### Which of the crystals that contain boron comes closest to a target elastic constant C44?

Which of 11 crystals that contain boron has an elastic constant C44 of 103.03 GPa, within 3.00 GPa? The elastic constant C44 is calculated with PET-OMAD-S in UPET, one candidate at a time. For each candidate, the mean nearest-neighbour distance is available from earlier calculations, as listed here.

```
candidate   structure  mean nearest-neighbour distance (Å)
V2B         CdI2 type                               2.0898
Al3Ga2BSb6       P3m1                               2.5552
GaBAs2            R3m                               2.1725
Ga3B2Sb2P3        R3m                               2.2407
Al3BAs2P2        P3m1                               2.2486
BAsO4             I-4                               1.5149
InBP2             R3m                               2.1183
GaCu2BTe4         I-4                               2.4031
B3AsPN           P3m1                               1.7969
AlBO3            R-3c                               1.4908
InBSbP            R3m                               2.1820
```

We can be guided by a trend seen before in crystals that contain boron: those with a larger mean nearest-neighbour distance mostly have a lower elastic constant C44. A calculation for InBSbP comes first and yields 33.88 GPa. Since the value is too low, we look for a smaller mean nearest-neighbour distance. AlBO3, at 1.4908 Å, gives 101.19 GPa. Since this crystal meets the target, the search is finished after two runs.